**Finding a wanted minimum optical phonon frequency among crystals with the Heusler structure**

Calculations with PBEsol in GPAW 26.7.0 are run on 13 crystals with the Heusler structure, one after the other, until one has a minimum optical phonon frequency of 164.08 cm⁻¹ within 3.00 cm⁻¹.

Earlier calculations provide the volume per atom for all candidates. They are listed here.

| candidate | volume per atom (Å³) |
|---|---|
| MgZn2Hg | 17.514 |
| Ta2HgMo | 17.503 |
| LiGa2Ni | 12.515 |
| AlNi2Ag | 12.658 |
| LiCd2Pt | 16.658 |
| MnRu2Si | 12.559 |
| LiGa2Pd | 14.159 |
| LiSc2Ru | 16.876 |
| LiGa2Pt | 14.220 |
| SrCaHg2 | 28.284 |
| Li2MgPb | 19.124 |
| Li2CdSi | 15.427 |
| Ni2ReSi | 11.827 |

The choice is guided by earlier results for crystals with the Heusler structure. In these, the minimum optical phonon frequency is mostly lower where the volume per atom is larger.

The search begins with MgZn2Hg. The calculated minimum optical phonon frequency is 96.03 cm⁻¹. This is too low. A crystal with a smaller volume per atom is next: Ni2ReSi, with 11.827 Å³. It gives 163.42 cm⁻¹. That is within the tolerance, so this crystal is the one sought. The search took two runs.